I looked for the pressure at which the lattice parameter b of Mn2CoIr (C2/m) comes to 2.5905 Å, within 0.0020 Å, using PET-OMat-S in UPET. Runs are possible only at 0, 2.5, 5 and 7.5 GPa.

I started at 0 GPa, which gives 2.6034 Å. The value so far is too high. Since pressure usually shortens the lattice parameters, the next run was 2.5 GPa, which gave 2.5901 Å. That is close enough to 2.5905 Å, so no further runs are needed. An interpolation between the runs places exactly 2.5905 Å at about 2.42 GPa.